# A search by minimum direct gap among crystals that contain nitrogen

We search 15 crystals that contain nitrogen for a minimum direct gap of 7.913 eV, within 0.200 eV. The calculations use G0W0@PBE in VASP. One candidate is done at a time. The geometries come from an earlier relaxation with PBEsol.

For each candidate the mean atomic mass is available in advance:

```
candidate	mean atomic mass (u)
YGaInN3 (Cm)	52.6
ScAlN2 (R-3m)	25.0
ScB3N4 (P-43m)	16.7
LiCNO (R3m)	12.2
YGa3N4 (P3m1)	44.3
Ga3AlN4 (Pm)	36.5
CaCN2 (R-3m)	20.0
Al2GaBN4 (P3m1)	23.8
ScAlB2N4 (Pm)	18.7
BeCdNCl (P3m1)	42.7
Sc2AlInN4 (P4/mmm)	36.0
AgNO3 (R3m)	34.0
AlBN2 (R3m)	16.5
AlBN2 (Cm)	16.5
Mg4ZrN4 (P-43m)	27.2
```

Earlier data on crystals that contain nitrogen help here. Those with a higher mean atomic mass tend to have a smaller minimum direct gap. So the mean atomic mass points to the next candidate.

The search begins with YGaInN3, whose minimum direct gap is 2.729 eV. The last result is too low. So a crystal with a lower mean atomic mass is next: ScB3N4, with 16.7 u. It gives 4.573 eV. The value falls short. The choice moves to a lower mean atomic mass: LiCNO, at 12.2 u. It gives 7.909 eV. That is close enough to 7.913 eV. This crystal is the answer.